This search asks at which biaxial strain in the (001) plane Mg2VInO6 (Cc) reaches a minimum direct gap of 2.214 eV, within 0.020 eV. VASP with r2SCAN supplies the values. The available runs use 0, +1, +2 and +3 %, and nothing lies in between.

The search begins at 0 %, which gives 2.445 eV.

The search starts at the end of the available range, but the value there is too high. As a result, every remaining candidate lies on one side, and +2 % comes next. It yields 2.213 eV.

With this value inside the tolerance, no further run is needed.